We look for the crystal among 17 crystals that contain hafnium whose Debye temperature is 572.27 K, within 20.00 K, and calculate the Debye temperature of one candidate at a time with PET-OMAD-S in UPET. The table below lists the mean atomic mass of each candidate, which is already known.

```
candidate	mean atomic mass (u)
HfTa2W2C5 (C2/m)	97
Na2HfMoO6 (R3)	42
HfTiN2 (P4/mmm)	64
MgHfBi2 (R-3m)	155
ZrHfGe2 (P4/mmm)	104
HfSi4GeN8 (Pm)	34
HfNbC2 (I4_1/amd)	74
Hf2SN2 (P6_3/mmc)	83
Hf3Be (P6_3/mmc)	136
Zr2Hf2CN3 (C2/m)	74
Hf3Ta2Nb2N7 (R3m)	84
HfTaV2N4 (P3m1)	65
Mg2HfB6 (R-3m)	32
ZrHfTi2Si4Ge4 (C2)	64
HfNiSi (Pnma)	88
HfNb3Si2C6 (P3m1)	49
Hf3NbN4 (R-3m)	86
```

For crystals that contain hafnium, earlier results link a higher mean atomic mass to a lower Debye temperature in most cases, and the search relies on this link. For the first candidate, MgHfBi2, the calculation gives 167.15 K. Too low, so we pick a crystal with a lower mean atomic mass. The choice is HfTaV2N4, at 65 u, which gives 582.28 K. With this result, the search has found the crystal it looks for.